Search for a wanted density among crystals of space group Pc

The goal is a density of 4.3 g/cm³, within 0.3 g/cm³, and the candidates are 9 crystals of space group Pc. Calculations with PBEsol in SIESTA are done for one candidate at a time.

The following table gives the mean atomic mass of every candidate. These values are known beforehand.

```
candidate  mean atomic mass (u)
Zn2SiGeP4                  44.4
ZrVO4                      34.4
MgZnO2                     30.4
TaAlO4                     45.3
SnSiO4                     35.1
ZrTiO4                     33.8
TaNbBi2                   173.0
HfWO4                      71.1
NbVO4                      34.6
```

The selection is guided by a trend seen in earlier results for crystals of space group Pc: a higher mean atomic mass mostly comes with a higher density.

1. Starting with NbVO4, the calculated density is 5.3 g/cm³.
2. The result is above the target. We therefore move to a crystal with a lower mean atomic mass, namely ZrTiO4 (33.8 u), which gives 5.2 g/cm³.
3. Since the value is too high, the next choice is MgZnO2, with a lower mean atomic mass of 30.4 u. The result is 4.2 g/cm³.

With this result, the search for a crystal near 4.3 g/cm³ is complete.